The task is to find, among 9 crystals that contain selenium, one with a band gap of 2.19 eV, give or take 0.07 eV. Candidates are calculated one by one with HSE06@PBE in GPAW. Before any of these values were calculated, the structures were relaxed using PBEsol. The table below gives the mean atomic mass, already known, for each of the candidates.

```
candidate   structure  mean atomic mass (u)
Y2SeO2         I4/mmm                 57.76
Zn4Te2SeS       P-42m                 78.47
Cd3HgSe4        P-43m                106.71
CdAg2SiSe4       Ama2                 84.01
Mg2Zn2SeS3       P3m1                 44.32
LiInSe2          R-3m                 69.93
CaIn2Se4          I-4                 83.66
Na2CdSnSe4      I-42m                 74.12
Zn8Te4SeS3      I-4m2                 75.54
```

Looking at earlier results for crystals that contain selenium, a higher mean atomic mass generally comes with a smaller band gap. This trend, limited to crystals that contain selenium, shapes the search.

1. For Mg2Zn2SeS3, the first crystal calculated, the band gap is 3.03 eV.
2. To bring the value down, the next choice has a higher mean atomic mass: Y2SeO2, at 57.76 u, giving 3.18 eV.
3. The result for Y2SeO2 is further from the target than before, against the rule of thumb, which means the mean atomic mass does not tell the whole story. The search goes on regardless. Since the value is above the target, a crystal with a higher mean atomic mass comes next. Zn4Te2SeS, whose mean atomic mass is 78.47 u, yields 1.87 eV.
4. From the last two results, the linear estimate is a mean atomic mass of about 73.41 u. Na2CdSnSe4 comes nearest among those not yet tried, with 74.12 u, and gives 2.22 eV.

With that result, the search has found its crystal, after four runs.